Among 14 crystals that contain platinum, I looked for one with a transverse speed of sound of 1.809 km/s to within 0.050 km/s, running PET-OMat-S in UPET 0.3.1 on one candidate after the other. Here is the mean atomic mass for all candidates, which was known beforehand.

| candidate | mean atomic mass (u) |
|---|---|
| Ni4Pt3 (C2/m) | 117.1 |
| CoNi2Pt2 (R3m) | 113.3 |
| Ti2TaPt3Rh6 (Pmm2) | 123.3 |
| Ni2Pt2SiGe (P4mm) | 101.4 |
| FeCoNiPt (P4/mmm) | 92.1 |
| Fe2CoPt5 (I4/mmm) | 143.3 |
| AlInPt5 (P4/mmm) | 159.6 |
| Hf4CdPt (C2/m) | 170.2 |
| Mn2Fe3Ni4Pt3 (Pm) | 91.5 |
| PdPt2IrSi4 (Pm) | 100.1 |
| PtPb2 (I4/mcm) | 203.2 |
| NiPtSiGe (Pm) | 88.6 |
| Al4NiPt2Ru (Pmmm) | 82.2 |
| Fe4Ni2PdPt (Pmm2) | 80.3 |

Earlier results for crystals that contain platinum show that those with a higher mean atomic mass mostly have a lower transverse speed of sound. That guides the choice of the next candidate. First up is Al4NiPt2Ru. Its transverse speed of sound comes out at 2.510 km/s. Too high. The next candidate is Ti2TaPt3Rh6, whose mean atomic mass is higher at 123.3 u, and it gives 3.170 km/s. This run on Ti2TaPt3Rh6 did not follow the expected trend, so the mean atomic mass is not the only thing that counts. The search continues. To bring the value down, the next candidate has a higher mean atomic mass: PtPb2 (203.2 u). The result is 0.961 km/s. A straight line through the last two results puts the target at a mean atomic mass of about 172.5 u. Of the remaining candidates, Hf4CdPt comes closest with 170.2 u, and it gives 1.837 km/s. The value is acceptably close to 1.809 km/s, which makes this crystal the answer.